Determination of the share of Si replaced by Sn that yields a prescribed bulk modulus in SiGe (zinc blende)

For SiGe (zinc blende), the share of Si replaced by Sn giving a bulk modulus of 60.52 GPa within 2.00 GPa is searched for, using LDA as implemented in CP2K 2026.2. The settings considered here are restricted to 0, 25, 50, 75 and 100 %.

At 100 %, a value of 55.70 GPa is obtained. The first calculation used the setting at one end of the range and gave a value below the target. The search was accordingly restricted to the remaining side, where 75 % yielded 61.46 GPa. With this value, the target of 60.52 GPa is met within the tolerance, so the search was ended after two runs. By interpolation between the runs, the target of exactly 60.52 GPa is placed at about 79.1 %.